Here we search 14 crystals of space group P4mm for one with a volume per atom of 12.62 Å³, accepting a deviation of 0.30 Å³. The calculations, made one candidate at a time, use SevenNet-l3i5 in SevenNet 0.13.0. Before we begin, we collect the known values of mean atomic mass for all candidates in a table.

```
candidate    mean atomic mass (u)
BaCaNb2O6                      46
BaSrZrHfO6                     59
SrTiO3                         37
Pd6Si5Ge                       71
ScNbFeRu                       74
HfPbO3                         87
Mg2ZnCuO4                      30
FeCu2MoSb2                     87
BaPd2AsP                       91
Sr2Cu2SeOF2                    54
NaSc2NbO6                      30
Sr2TiSnO6                      44
BaCaTi2O6                      37
InAg9SnSb                     111
```

It helps to know a trend seen in earlier results for crystals of space group P4mm: a higher mean atomic mass usually comes with a larger volume per atom. We rely on this trend when picking candidates.

To begin with, we calculate FeCu2MoSb2 and find a volume per atom of 16.63 Å³. This is too high, so we next choose a crystal with a lower mean atomic mass: BaSrZrHfO6, whose mean atomic mass is 59 u. It gives 14.80 Å³. We are above the target, so we look for a lower mean atomic mass. The choice falls on Sr2TiSnO6, with 44 u, which gives 13.21 Å³. Because this is too high, the next run is for SrTiO3, a crystal with a lower mean atomic mass (37 u). It yields 12.36 Å³. This crystal therefore meets the target of 12.62 Å³, and the search is complete. It took four runs.